The goal is a minimum direct gap of 2.68 eV, within 0.08 eV, among 8 crystals of space group Pmc2_1. Each candidate is calculated in turn, using HSE06 in the unnamed plane-wave code. Before these calculations, the crystal structures were relaxed with r2SCAN.

Below, every candidate appears with its known mean atomic mass.

<table>
<tr><th>candidate</th><th>mean atomic mass (u)</th></tr>
<tr><td>MgZnO2</td><td>30.4</td></tr>
<tr><td>MgCdTe2</td><td>98.0</td></tr>
<tr><td>ZnAlNO</td><td>30.6</td></tr>
<tr><td>CdPbTe2</td><td>143.7</td></tr>
<tr><td>HgCdTe2</td><td>142.1</td></tr>
<tr><td>AlCdNO</td><td>42.3</td></tr>
<tr><td>CaAlNO</td><td>24.3</td></tr>
<tr><td>ZnCdTe2</td><td>108.2</td></tr>
</table>

The choice is guided by earlier results for crystals of space group Pmc2_1: where the mean atomic mass is higher, the minimum direct gap is mostly smaller.

First up is CaAlNO: 3.58 eV.

Above target, so we choose a higher mean atomic mass. AlCdNO (42.3 u) gives 2.73 eV.

The search is therefore over: this crystal meets 2.68 eV.